For Sr2AlPd2 (Fdd2), we look for the biaxial strain in the (001) plane at which the mean nearest-neighbour distance comes to 2.805 Å, allowing 0.001 Å either way. We use r2SCAN in VASP for each calculation. For this question, the runs are limited to -1, 0, +1 and +2 %. Other settings cannot be computed here.

Our first run is at 0 %. It gives 2.794 Å. So far the value is too low. Here some physics helps: stretching a crystal usually moves its atoms apart. Following that, we try +1 % and get 2.802 Å. Since the last step helped but fell short, the next run goes further, to +2 %. It gives 2.805 Å. We have hit the target of 2.805 Å closely enough, so no more runs are needed. In total the search took three runs.